C (diamond): the share of C replaced by Si that gives a wanted lattice parameter a

At which share of C replaced by Si does the lattice parameter a of C (diamond) reach 3.52 Å, within 0.09 Å? Calculations with PET-OMAD-S in UPET answer this. Runs are available only at 0, 62.5, 87.5 and 100 %.

Starting at 87.5 %, we obtain 5.16 Å. That is too high, and one run does not show which way to go, so a second run follows at 62.5 %. It gives 4.64 Å. A straight line through the last two runs reaches the target near 9 %. The nearest available setting, 0 %, gives 3.55 Å. That is within tolerance, so no further run is needed. The search took three runs.